The aim is to find the biaxial strain in the (010) plane at which Ti2W2Si3Ge (Pmm2) attains a strain normal to the plane of -1.0 %, to within 0.2 %. Calculations with PET-OMat-S in UPET provide the answer. Runs are available at -2, -1, +1 and +2 % and at no other settings.

The first run, at +2 %, gives -1.8 %.

The current result is too low, and a crystal that is stretched in a plane usually gets thinner across it. The next run therefore uses +1 % and yields -0.9 %. The value now falls within the tolerance, which ends the search after two runs.